### Finding the biaxial strain in the (0001) plane at which SiSnC2 (P3m1) reaches a chosen effective electron mass

Here the aim is to adjust the biaxial strain in the (0001) plane until the effective electron mass of SiSnC2 (P3m1) comes within 0.005 mₑ of 0.483 mₑ. Each run is a calculation with RPBE in VASP 6.6.1. It should be mentioned that the crystal structures were taken from an earlier relaxation with PBE. In the present case, a calculation can be run at -2.4, -1.2, 0, +1.2 and +2.4 % only.

We begin at +2.4 % and obtain 0.389 mₑ. With the first run at an end of the range and its result too low, the remaining candidates lie on one side. 0 % is run next and gives 0.414 mₑ. We moved the right way, but not far enough. The next run is therefore at -1.2 %, further on, and gives 0.481 mₑ. The result meets the target of 0.483 mₑ within the tolerance, and no further runs are needed.